The question was at which pressure the density of SrCl2 (fluorite) reaches 3.29 g/cm³, within 0.02 g/cm³. It was answered by calculations with PBEsol in VASP. Calculations are restricted to the settings 0, 1.5, 3 and 4.5 GPa, and no others can be run.

A first run was made at 4.5 GPa and gave 3.50 g/cm³. The run so far gave a value that is too high, and pressure raises the density. This points towards 3 GPa, which was run next and gave 3.41 g/cm³. The last two runs, joined by a straight line, reach the target at about 1.0 GPa. The run at 1.5 GPa, the nearest available setting, gave 3.30 g/cm³. With this result the target of 3.29 g/cm³ is reached within the tolerance, and the search was ended after three runs.